Finding the share of Al replaced by B that gives AlAs (zinc blende) a wanted lattice parameter a

At what share of Al replaced by B does AlAs (zinc blende) have a lattice parameter a of 5.010 Å, to within 0.050 Å? I find out with calculations in VASP, using revTPSS. Only the settings 0, 25, 75 and 100 % are open to calculation.

A first calculation at 0 % yields 5.686 Å. The first run used a setting at one end of the available range, and its result was too high. Only the settings on one side of it are left, so I run 75 % next. It gives 5.039 Å. This is within the tolerance, so I stop here.